Consider TiB (Pnma). Calculations with PBEsol in GPAW are used to find the biaxial strain in the (001) plane at which its strain normal to the plane equals -0.597 %, to within 0.060 %. We are restricted to the settings -1.6, -0.8, +0.8 and +1.6 %, and no other runs can be performed.

The first run, at -0.8 %, gives 0.327 %. So far the value is too high. Since a crystal that is stretched in a plane usually gets thinner across it, the next setting should lie on the side that corrects this, and we therefore try +0.8 %, which gives -0.311 %. A linear estimate from the last two points puts the target at roughly +1.52 %, so the next run is at +1.6 %, the nearest setting we can use. It yields -0.610 %. The result is within the tolerance of the target, so we stop here, having made three runs.